Among 12 point defects in crystals that contain germanium, a crystal with a defect formation energy of 1.478 eV within 0.200 eV is sought. The candidates are calculated one after another with LDA in CP2K.

As a starting point, the maximum shift of a host atom of each candidate, as determined in earlier calculations, is shown below.

| candidate | crystal structure | defect | max. shift of a host atom (Å) |
|---|---|---|---|
| Si7Ge3 | C2 | Ge vacancy (site 2 of 2), cell of 39 atoms | 0.51 |
| Ge2SbAsTe5 | P3m1 | Sb-on-As antisite, cell of 36 atoms | 0.14 |
| SiGe2SnO8 | P2 | O vacancy (site 3 of 4), cell of 23 atoms | 0.46 |
| Si2GeC | P-4m2 | Si-on-Ge antisite, cell of 32 atoms | 0.03 |
| Si4Ge5Sn | R3m | Ge vacancy (site 4 of 5), cell of 29 atoms | 2.08 |
| SiGe9 | I-4 | Ge-on-Si antisite, cell of 40 atoms | 0.04 |
| Ge3SnO8 | Cmmm | Sn-on-Ge antisite (site 1 of 2), cell of 24 atoms | 0.12 |
| Ge2Sn3C | P3m1 | Sn vacancy (next to 1 C), cell of 23 atoms | 0.65 |
| ZnGeSb2 | I-42d | Sb vacancy, cell of 31 atoms | 0.52 |
| Ge | diamond | H interstitial, cell of 33 atoms | 0.44 |
| Ge7Sn | Pmn2_1 | Ge vacancy (site 6 of 7), cell of 31 atoms | 0.47 |
| Ge4Sb2Te7 | R-3m | Te vacancy (site 2 of 4), cell of 51 atoms | 0.22 |

For point defects in crystals that contain germanium, it is known from earlier results that the defect formation energy is mostly higher where the maximum shift of a host atom is larger. This relation served as a guide in the search.

The first crystal examined is the Ge vacancy in Ge7Sn, and its defect formation energy is 2.153 eV.

This result is too high, so a crystal with a smaller maximum shift of a host atom is taken next: the Te vacancy in Ge4Sb2Te7, with a maximum shift of a host atom of 0.22 Å. It gives 1.486 eV.

This crystal is therefore the one that was sought, and the search was concluded after two runs.